Finding the pressure at which C (R-3m) reaches a given lattice parameter a

At what pressure does the lattice parameter a of C (R-3m) reach 2.4589 Å, to within 0.0004 Å? We answer this with calculations using rev-vdW-DF2 in VASP. Only the settings 0, 1, 2, 3 and 4 GPa are open to calculation, so the search proceeds over this list alone.

Starting at 0 GPa, we find 2.4654 Å. At this stage the value is too high. It is known that pressure usually shortens the lattice parameters, and so the setting 1 GPa should bring the value closer to the target. The run gives 2.4632 Å. From a linear estimate through the last two runs, the target should lie near 3.0 GPa. The closest setting on offer is 3 GPa, which gives 2.4591 Å. This is within the tolerance of the target, so the search ends here.